Runs with MACE-MPA-0 in MACE 0.3.16 determine the biaxial strain in the (001) plane at which AlGaPN (Cm) has an in-plane stress of -2.54 GPa, within 0.20 GPa. Runs are possible at -1.6, -0.8, +0.8 and +1.6 % only.

The first run, at +1.6 %, gives 2.43 GPa. The value so far is too high. Since more stretching needs more tensile stress, the search moves to +0.8 %, which gives 1.22 GPa. The last two runs, joined by a straight line, point to about -1.69 %. The search takes -1.6 %, the nearest available, and obtains -2.53 GPa. With this result inside the tolerance, the search concludes after three runs.